Screening crystals with the cubic perovskite structure for a target band gap

One candidate at a time, PBEsol calculations in FLEUR MaX-R8.1 give the band gap of 12 crystals with the cubic perovskite structure, until one reaches 1.352 eV within 0.100 eV. These calculations start from structures relaxed with another method, LDA. For all candidates, the mean atomic mass is known beforehand:

```
candidate,mean atomic mass (u)
CsCaH3,35.2
RbCdF3,51.0
RbMgF3,33.4
SrTiO3,36.7
PbGeO3,65.6
RbNiF3,40.2
RbCuF3,41.2
PbTiO3,60.6
CsPbBr3,116.0
RbMnF3,39.5
SiPbO3,56.7
CsTlI3,143.6
```

Among crystals with the cubic perovskite structure, a higher mean atomic mass mostly goes with a smaller band gap, according to earlier results. This guides the choice of candidates.

The first run, for SrTiO3, yields a band gap of 1.889 eV. With the value too high, RbCuF3 follows, with a higher mean atomic mass of 41.2 u. It yields 0.000 eV. Too low. The next candidate, RbMnF3, has a lower mean atomic mass of 39.5 u and gives 2.592 eV. The result is too high, so the next candidate has a higher mean atomic mass: RbNiF3, with 40.2 u. It gives 1.325 eV. The result is close enough to the target, and the search stops at this crystal.